# Matching a wanted density of states near the Fermi level within a set of crystals that contain nickel

The target is a density of states near the Fermi level of 1.173 states/eV per atom, within 0.020 states/eV per atom. There are 9 crystals that contain nickel to choose from. Each is calculated in turn with LDA in the unnamed plane-wave code. The crystal structures were relaxed beforehand with another method, PBEsol. The table below gives the mean atomic mass of each candidate, which is already known.

```json
[
  {"candidate": "Fe3CoNi3", "structure": "Imm2", "mean atomic mass (u)": 57.51},
  {"candidate": "MnFeNi5Pt", "structure": "Immm", "mean atomic mass (u)": 74.92},
  {"candidate": "Co2NiIrSi4", "structure": "Pm", "mean atomic mass (u)": 60.14},
  {"candidate": "MnFe2Ni5", "structure": "C222", "mean atomic mass (u)": 57.51},
  {"candidate": "HfCoNiSi2", "structure": "I-4m2", "mean atomic mass (u)": 70.46},
  {"candidate": "MnCoNi6", "structure": "R-3m", "mean atomic mass (u)": 58.25},
  {"candidate": "La2InNi2", "structure": "P4/mbm", "mean atomic mass (u)": 102.01},
  {"candidate": "Fe2Co3Ni3", "structure": "P4mm", "mean atomic mass (u)": 58.07},
  {"candidate": "FeCoNiPt", "structure": "Pmmm", "mean atomic mass (u)": 92.14}
]
```

For crystals that contain nickel, earlier results link the mean atomic mass and the density of states near the Fermi level. A higher mean atomic mass mostly means a lower density of states near the Fermi level. The choice of candidates follows this rule. FeCoNiPt is the first candidate. It gives 0.790 states/eV per atom. This is too low, so the next candidate has a lower mean atomic mass: HfCoNiSi2, with 70.46 u. It gives 0.753 states/eV per atom. Against the rule of thumb, HfCoNiSi2 gives a value further from the target. The mean atomic mass does not tell the whole story. We continue. Since the value is too low, we move to a lower mean atomic mass. The candidate is Fe3CoNi3 (57.51 u), which gives 1.172 states/eV per atom. With 1.172 states/eV per atom, Fe3CoNi3 meets the target. In total, three runs were made.